Which thickness of a hydrogen-capped film with (111) faces brings the ionisation energy of Si (diamond) to 5.136 eV, within 0.010 eV? The answer is sought with HSEsol in VASP 6.6.1. The geometries come from an earlier relaxation with PBEsol. Calculations are available only at the following settings: 6.3, 9.4, 12.6 and 15.7 Å.

We start at 9.4 Å and obtain 5.235 eV.

Since the result is too high and one run cannot tell the direction, a second run follows at 15.7 Å. It gives 5.140 eV.

Here the result meets the tolerance, and the search ends.